Calculations with PET-MAD-S 1.6 in UPET 0.3.1 were used to find at which pressure the volume per atom of AgHF2 (R-3m) came to 10.233 Å³, within 0.100 Å³. The runs were restricted to the following settings: 0, 4, 8 and 12 GPa.

The run at 0 GPa came first and gave 13.846 Å³.

It was known that pressure lowers the volume per atom. As the value was too high, 4 GPa was chosen next, and it gave 11.376 Å³.

The direction was right but the step too short, and a run further on, at 8 GPa, followed, giving 10.473 Å³.

The result had moved toward the target without reaching it, so 12 GPa, further in the same direction, was tried next and gave 9.960 Å³.

The results for the neighbouring settings 8 GPa and 12 GPa lay on either side of 10.233 Å³, and both were outside the tolerance. The closest was 10.473 Å³, obtained with 8 GPa. Interpolating linearly between the two results gave about 9.9 GPa for the target.